Here 10 crystals of space group Imm2 are searched for a volume per atom of 27.353 Å³, within 0.700 Å³, with one candidate at a time calculated by SevenNet-l3i5 in SevenNet.

The table below lists the mean atomic mass, already known, for each candidate.

| candidate | mean atomic mass (u) |
|---|---|
| AlGa4P5 | 46 |
| Cd3TeSeS | 96 |
| Mg2PbTe2Se | 98 |
| Nb6AsP5 | 66 |
| ZrHfVN3 | 60 |
| AlIn2SbAs2 | 88 |
| YNbO4 | 41 |
| Si2GeSnSe8 | 73 |
| YScGaN3 | 41 |
| AlB2As3 | 46 |

For crystals of space group Imm2, earlier results indicate that the volume per atom is mostly larger where the mean atomic mass is higher. The search uses this as a guide.

1. The first candidate is Cd3TeSeS, and its volume per atom comes out as 30.575 Å³.
2. That is too high, so a crystal with a lower mean atomic mass comes next: AlIn2SbAs2, whose mean atomic mass is 88 u. It gives 29.789 Å³.
3. With the result above the target, Si2GeSnSe8 is chosen for its lower mean atomic mass of 73 u. It gives 24.170 Å³.

No crystal was found. According to the guiding rule and the values computed so far, the wanted structure should have a mean atomic mass between 73 u and 88 u, but no untried candidate has a value in that range. The closest result was the 29.789 Å³ obtained for AlIn2SbAs2.